Search among 10 crystals of two elements for a minimum direct gap of 7.903 eV within 0.200 eV, calculating one candidate at a time with HSE06 in VASP 6.6.1. The input structures are PBEsol relaxed structures. The candidates, with mean atomic mass as already known:

| candidate | mean atomic mass (u) |
|---|---|
| Si7Ge (P3m1) | 34 |
| SiO2 (P6_322) | 20 |
| CO2 (P6_322) | 15 |
| AlP (wurtzite) | 29 |
| AsO2 (C2/c) | 36 |
| WSi2 (P6_422) | 80 |
| Cd3P2 (P4_2/nmc) | 80 |
| AgH (wurtzite) | 54 |
| GeO2 (P6_322) | 35 |
| ZnTe (wurtzite) | 96 |

For crystals of two elements, earlier results link a higher mean atomic mass mostly to a smaller minimum direct gap, which guides the next choice.

Beginning with AlP, the result is 3.235 eV.

The value lies below the target, and a candidate with a lower mean atomic mass is taken: CO2 (15 u), which gives 8.010 eV.

This is the crystal sought, found after two runs.